Sought is a crystal among 9 crystals of space group C2/m whose linear thermal expansion coefficient at 300 K is 13 ×10⁻⁶/K (within 1 ×10⁻⁶/K). Candidates are calculated one after the other with PET-OMAD-S, using UPET. From earlier calculations, the following values of formation energy are available for the candidates:

```
candidate,formation energy (eV/atom)
TaSb2,-0.1935
NbSb2,-0.3254
CsK2La3S6,-1.7870
BaSr3Li4P4,-0.9794
Na2LiY3S6,-1.9001
NbAs2,-0.5818
NbP2,-0.7850
Na3Sc2InS6,-1.4842
TaAs2,-0.5211
```

Previous calculations on crystals of space group C2/m mostly show a smaller linear thermal expansion coefficient at 300 K for those with a higher formation energy. The search was guided accordingly.

The first candidate is CsK2La3S6, for which 25 ×10⁻⁶/K is obtained. With the result above the target, NbAs2 is calculated next, as its formation energy of -0.5818 eV/atom is higher. This yields 8 ×10⁻⁶/K. Following a straight line through the last two results, a formation energy of about -0.9363 eV/atom should fit. BaSr3Li4P4, with -0.9794 eV/atom, is the nearest remaining and gives 13 ×10⁻⁶/K. Since the result lies within the tolerance of the target, the search among the crystals is ended here, after three runs.